The aim is to find the strain along [11-20] under uniaxial stress that brings the transverse strain of NiCu9 (P-6m2) to -0.656 %, within 0.070 %. We answer this with EAM in LAMMPS. The available settings are limited to -2, -1, +1 and +2 %.

The search begins at +1 %, which gives -0.329 %.

So far the result is too high. From physics, a crystal that is stretched in one direction usually shrinks across it. This points to +2 %, and the run gives -0.664 %.

This value is within the tolerance, which ends the search.

Interpolating between the runs, we estimate that exactly -0.656 % is reached at about +1.98 %.